Selecting by density of states near the Fermi level among crystals of space group I4/m

Among 10 crystals of space group I4/m, I wanted to find one with a density of states near the Fermi level of 0.26 states/eV per atom, allowing 0.01 states/eV per atom. Rather than calculating all of them, I computed the density of states near the Fermi level with PBE in FLEUR MaX-R8.1 for one candidate after another. The atomic positions and cell shapes are those obtained by an earlier relaxation with PBEsol. The table below gives the mean atomic mass of every candidate, which was known before the search began.

| candidate | mean atomic mass (u) |
|---|---|
| Li4NbO4 | 21 |
| Sr2ZrRuO6 | 46 |
| Nb5Te4 | 108 |
| ZrRuPb2O6 | 70 |
| RuSnPb2O6 | 73 |
| Sr2TiRuO6 | 42 |
| Sr2NbRuO6 | 47 |
| Sr2RuSnO6 | 49 |
| Sr2HfRuO6 | 55 |
| VW4N5 | 86 |

Among crystals of space group I4/m, a higher mean atomic mass has mostly gone together with a higher density of states near the Fermi level in earlier results, and I let this guide my choice.

A first calculation, for Li4NbO4, gives 0.03 states/eV per atom. Since the value falls short of the target, the next candidate should have a higher mean atomic mass. I chose Sr2HfRuO6 (55 u) and obtained 0.27 states/eV per atom. That matches the target of 0.26 states/eV per atom, and the search among the crystals is complete.